The question was at which biaxial strain in the (001) plane the volume per atom of BaSrHf2O6 (P4/mmm) would reach 14.632 Å³, within 0.070 Å³. Calculations with PBEsol in VASP 6.6.1 were used to answer it. No settings other than -3, -1.5, 0, +1.5 and +3 % could be used for the runs.

Starting at −1.5 %, the calculation gave 13.673 Å³. So far the result had been too low. It is known that stretching a crystal usually gives it more volume. The search therefore moved to +1.5 %, and this gave 14.326 Å³. The last two runs, joined by a straight line, pointed to about +2.9 %. The next run was therefore made at +3 %, the nearest setting available, and gave 14.667 Å³. It fell within the tolerance, so the search stopped at this point.